# Picking a crystal from crystals that contain gallium by its maximum zone-centre phonon frequency without LO shift

We search 12 crystals that contain gallium for a maximum zone-centre phonon frequency without LO shift of 264 cm⁻¹, within 20 cm⁻¹, running MACE-MPA-0+D3(BJ) in MACE 0.3.16 for one candidate at a time.

Here are the candidates with their known mean atomic masses:

| candidate | structure | mean atomic mass (u) |
|---|---|---|
| ScGa5N6 | R3 | 40 |
| AlGaS3 | C2/m | 39 |
| LaGaB2O6 | R3 | 33 |
| GaIn3Bi2As2 | P-4m2 | 123 |
| AlGaIn3As5 | R3m | 82 |
| AlGaO3 | Cm | 29 |
| Ga6SbAs5 | P3m1 | 76 |
| GaCuS2 | R-3m | 49 |
| GaIn3P4 | P-4m2 | 67 |
| AlGaCu2Te2Se2 | C2 | 80 |
| GaInSe2 | R3m | 86 |
| Ga3AlAs4 | P3m1 | 67 |

The choice is guided by earlier results for crystals that contain gallium, where a higher mean atomic mass mostly went along with a lower maximum zone-centre phonon frequency without LO shift. Candidate one: AlGaCu2Te2Se2. Result: 321 cm⁻¹. The value is above the target. A higher mean atomic mass is therefore sought, and GaInSe2 (86 u) is calculated next, giving 258 cm⁻¹. The value is within the tolerance, so the search ends with this crystal after two runs.